## Search among sheets that contain aluminium for a target minimum direct gap

The minimum direct gap is calculated with r2SCAN+D3(BJ) in GPAW 26.7.0 for one candidate at a time, until one of 8 sheets that contain aluminium gives 2.87 eV within 0.03 eV. For each candidate, the mean nearest-neighbour distance from previous calculations is shown in the table below.

| candidate | form | mean nearest-neighbour distance (Å) |
|---|---|---|
| AlSe | 4 layers | 2.4520 |
| Al2SeS | parallel, Se over S | 2.3774 |
| AlTe | single layer | 2.6037 |
| AlGaTe2 | 2 layers | 2.5735 |
| AlCl3 | 2 layers | 2.3227 |
| Al2GaTe3 | single layer | 2.5754 |
| Al2TeSe | single layer | 2.5475 |
| ScAlSe3 | single layer | 2.4465 |

For sheets that contain aluminium, earlier calculations indicate that the minimum direct gap is mostly smaller where the mean nearest-neighbour distance is larger. Candidates are selected with this in mind.

The first candidate is Al2GaTe3, with a minimum direct gap of 2.01 eV. Too low. A smaller mean nearest-neighbour distance is chosen next, that of Al2TeSe (2.5475 Å), which yields 2.54 eV. The result is too low. AlSe, whose mean nearest-neighbour distance is smaller at 2.4520 Å, follows and gives 2.60 eV. This is too low, so a crystal with a smaller mean nearest-neighbour distance is taken next: Al2SeS, with 2.3774 Å. It gives 2.88 eV. This matches 2.87 eV within the tolerance, so the search is concluded with this crystal.